The strain along [100] under uniaxial stress at which the density of FeCo (Cmmm) attains 8.612 g/cm³, within 0.004 g/cm³, was located by means of PBEsol calculations in GPAW. Runs are available at 0, +1.5, +3 and +4.5 % and at no other settings.

At +3 %, the initial run gave a value of 8.580 g/cm³.

The next setting, +1.5 %, was selected on physical grounds: the value so far was too low, and stretching a crystal usually lowers its density. This run gave 8.610 g/cm³.

The result is within the tolerance, and no further runs were needed. In total the search took two runs.